**Selecting from films that contain germanium by surface energy**

We look among 8 films that contain germanium for one whose surface energy equals 1.782 J/m² to within 0.070 J/m². Each candidate in turn receives a PET-OMAD-S+D3(BJ) calculation in UPET.

The following table gives, for every candidate, the mean nearest-neighbour distance known from earlier calculations.

| candidate | crystal structure | film | mean nearest-neighbour distance (Å) |
|---|---|---|---|
| AlGeP(11-20) | P3m1 | 9.8 Å | 2.35 |
| MgGeSe3(11-20) | R3c | 9.9 Å | 2.43 |
| ZrGeO4(001) | I4_1/a | 7.9 Å | 1.83 |
| Ru2SiGe(001) | P2_1 | 9.5 Å | 2.38 |
| Sc2GeTe2Se2(100) | Imm2 | 14.0 Å | 2.64 |
| Sr2Ca2SiGe(100) | Pmn2_1 | 4.9 Å | 2.93 |
| Ge3N4(0001) | P6_3/m | 4.7 Å | 1.78 |
| GeO2(0001) | P3_221 | 9.5 Å | 1.74 |

The choice of the next candidate follows a trend seen in earlier results for films that contain germanium: a larger mean nearest-neighbour distance mostly comes with a lower surface energy.

We take Sc2GeTe2Se2(100) first and obtain a surface energy of 0.582 J/m². We are below the target and move to AlGeP(11-20), whose mean nearest-neighbour distance of 2.35 Å is smaller. This gives 1.303 J/m². This result is too low, so we turn to a crystal with a smaller mean nearest-neighbour distance: Ge3N4(0001), whose mean nearest-neighbour distance is 1.78 Å. It gives 2.451 J/m². Since the result exceeds the target, the next candidate has a larger mean nearest-neighbour distance. We take ZrGeO4(001) (1.83 Å) and find 1.463 J/m². This search does not reach its target of 1.782 J/m². After four runs, the results and the guiding rule confine the mean nearest-neighbour distance of the wanted crystal to values between 1.78 Å and 1.83 Å, a range that no untried candidate occupies. The value nearest to it is 1.463 J/m², obtained for ZrGeO4(001).